How the minimum direct gap of Ba2HfO4 (I4/mmm) depends on biaxial strain in the (110) plane: status of the search

The question for Ba2HfO4 (I4/mmm) is at which biaxial strain in the (110) plane its minimum direct gap reaches 6.41 eV, within 0.01 eV. I am answering it with GLLB-SC calculations in GPAW. The starting point was a set of structures relaxed earlier with PBEsol. My runs are restricted to -1, -0.5, 0, +0.5 and +1 %.

I started at +0.5 %, which gives 6.50 eV.

The value is above the target, and with a single point I cannot tell which way to move. I tried -0.5 % next and got 6.44 eV.

The linear estimate from the last two runs is about -1.00 %. At -1 %, the nearest setting I can use, the result is 6.41 eV.

This is within the tolerance, so I stopped the search after three runs.

For reference, here are the runs from this report in the order in which I carried them out.

| strain (%) | minimum direct gap (eV) |
|---|---|
| 0.5 | 6.50 |
| -0.5 | 6.44 |
| -1 | 6.41 |